This search seeks the biaxial strain in the (001) plane for which the volume per atom of Sr2TiNbO6 (P4/mmm) equals 12.77 Å³ within 0.01 Å³. All runs are PET-MAD-S 1.6 calculations in UPET 0.3.1. Only the settings 0, +0.5, +1 and +1.5 % are available for calculation.

At 0 %, the first run yields 12.59 Å³. The last result was too low. The relevant physical fact is that stretching a crystal usually gives it more volume. Accordingly, +0.5 % was chosen next. This run gave 12.68 Å³. The last two runs, joined by a straight line, point to about +1.00 %. The closest available setting, +1 %, gives 12.77 Å³. The deviation from 12.77 Å³ is within the tolerance. In total, the search took three runs.